Which of 14 crystals of four elements has a formation energy of -0.546 eV/atom, within 0.080 eV/atom? The formation energy is calculated with PBEsol in the unnamed plane-wave code, one candidate at a time.

Earlier calculations provide the following volume per atom for the candidates.

| candidate | volume per atom (Å³) |
|---|---|
| YInCdO4 (R3m) | 14.983 |
| Ba2VMnO6 (Pmm2) | 12.066 |
| Zn2CdHgS4 (R3m) | 22.007 |
| ZrTiTa2W2 (Pmma) | 17.587 |
| HfNb2V3N6 (P3m1) | 9.637 |
| Al7Sb2As4P (R3m) | 24.190 |
| HfNbV2N4 (P4/mmm) | 9.898 |
| Y2ScGaN4 (Cm) | 12.567 |
| HgSnPb2Te4 (P2/m) | 31.125 |
| ZrHfW2Si4 (Pm) | 15.473 |
| HfTi2VSi8 (Cm) | 14.107 |
| VMoSi2Ge2 (Aem2) | 13.728 |
| MnPtTeSe (Pmma) | 19.622 |
| HfTaAlC (P-6m2) | 15.038 |

For crystals of four elements, earlier results indicate that the formation energy is mostly higher where the volume per atom is larger. This serves as a guide.

The calculation for Al7Sb2As4P, the first candidate, yields -0.326 eV/atom.

This is too high, so a crystal with a smaller volume per atom is next: Zn2CdHgS4, with 22.007 Å³. It gives -0.591 eV/atom.

The target was -0.546 eV/atom. This crystal meets it within the tolerance, so the search stops here.